## Adjusting biaxial strain in the (001) plane to reach a target maximum zone-centre phonon frequency without LO shift in Ga2InAs3 (I-4m2)

The task is to find the biaxial strain in the (001) plane that brings the maximum zone-centre phonon frequency without LO shift of Ga2InAs3 (I-4m2) to 246.49 cm⁻¹ within 0.70 cm⁻¹. To this end, calculations were performed with PET-OMAD-S in UPET. Runs are possible at -1.2, 0, +1.2 and +2.4 % and at no other settings.

The initial run was made at +2.4 % and produced 237.21 cm⁻¹. The starting setting was the most extreme one available. Its value fell short of the target. Settings on the far side do not exist, so the search moved the other way. With +1.2 %, the value is 241.77 cm⁻¹.

A straight line through the last two runs reaches the target at about 0.0 %. The nearest available setting is 0 %, which gave 246.08 cm⁻¹. This value agrees with the target of 246.49 cm⁻¹ within the tolerance, and the search ends here.

For reference, all runs reported so far are summarised in the table below, in order of execution.

| strain (%) | max. phonon at Γ, no LO shift (cm⁻¹) |
|---|---|
| 2.4 | 237.21 |
| 1.2 | 241.77 |
| 0 | 246.08 |